Among 11 crystals that contain barium, a crystal is sought whose formation energy equals −2.222 eV/atom to within 0.100 eV/atom. Candidates are calculated one after the other with PBE in VASP. For each candidate, the mean nearest-neighbour distance has been obtained in earlier calculations. These values are as follows.

\begin{tabular}{lrr}
\hline
candidate & structure & mean nearest-neighbour distance (Å) \\
\hline
BaSrTiNbO6 & F-43m & 2.1874 \\
BaFe2As2 & I4/mmm & 2.5635 \\
Ba4ZrHfTi2O12 & Amm2 & 2.1562 \\
BaAu4Sb2 & R-3m & 2.8872 \\
BaCaAl8 & C2/m & 2.8087 \\
BaFe4Sb12 & Im-3 & 2.6296 \\
BaRuO3 & cubic perovskite & 2.1867 \\
BaCu2As2 & C2/m & 2.6568 \\
Ba6Sr6Pb4S3O & Fmm2 & 3.0421 \\
Ba2PbBiO6 & C2/m & 2.3070 \\
BaCd3S4 & Pm-3m & 2.9139 \\
\hline
\end{tabular}

For crystals that contain barium, earlier results indicate that the formation energy is mostly higher where the mean nearest-neighbour distance is larger. The choice of the next candidate follows this.

1. The search begins with BaAu4Sb2, which gives −0.359 eV/atom.
2. As the value exceeds the target, the next candidate is chosen with a smaller mean nearest-neighbour distance. This is BaSrTiNbO6 (2.1874 Å), which yields −2.953 eV/atom.
3. A straight line through the last two results puts the target at a mean nearest-neighbour distance of about 2.3846 Å. Of those left, Ba2PbBiO6 comes nearest (2.3070 Å), and it gives −1.787 eV/atom.

The search ends here without a match. Taken together with the guiding rule, the results so far place the mean nearest-neighbour distance of the wanted crystal between 2.1874 Å and 2.3070 Å, yet none of the untried candidates falls in this interval. The closest result, obtained after three runs, was that of Ba2PbBiO6, at −1.787 eV/atom.